### Search for the thickness of a film with (110) faces that gives NaNO2 (Imm2) the wanted mean nearest-neighbour distance

Here the question is at what thickness of a film with (110) faces the mean nearest-neighbour distance of NaNO2 (Imm2) comes to 1.545 Å within 0.001 Å, and it is answered by r2SCAN calculations run in VASP 6.6.1. Runs are restricted to 6.1, 9.1, 12.1 and 15.2 Å.

At 12.1 Å, the initial value is 1.548 Å.

This is above the target, and since a single run does not show which direction to take, a second run follows at 15.2 Å, giving 1.549 Å.

That step led away from the target. On the other side, at 6.1 Å, the value is 1.539 Å.

Somewhere between 6.1 Å and 12.1 Å the target must be reached, and a run at 9.1 Å gives 1.545 Å.

With this value inside the tolerance, the search is complete.